Steering the minimum direct gap of BeSnAs2 (I-42d) with the thickness of a film with (110) faces

Which thickness of a film with (110) faces puts the minimum direct gap of BeSnAs2 (I-42d) at 1.44 eV, allowing 0.02 eV either way? Runs with r2SCAN in the unnamed code provide the answer. Runs were possible at a fixed set of values, namely 4, 7.9, 11.9 and 15.8 Å.

A first run at 15.8 Å returns 0.96 eV.

Starting at one end of the range gave a value below the target. The search can now only go in one direction. It continues with 11.9 Å. The result there is 1.00 eV.

The step helped, but it fell short. We go further, to 7.9 Å. There the value is 1.13 eV.

The last step went the right way, but not far enough. The next run goes further, to 4 Å, and gives 1.44 eV.

This meets the target closely enough, and the search ends.